The question is which biaxial strain in the (11-20) plane gives TiB2 (P6/mmm) a minimum optical phonon frequency of 531.9 cm⁻¹, allowing 1.0 cm⁻¹. It is settled by r2SCAN calculations in VASP. The data cover the settings -3, -2, -1 and 0 % and no others.

Starting at 0 % yields 518.7 cm⁻¹.

Too low a value at the very first setting, which lies at one end of the range, leaves settings on one side only. Of these, -2 % is tried next and gives 531.7 cm⁻¹. The search is complete after two runs, since the result lies within the tolerance.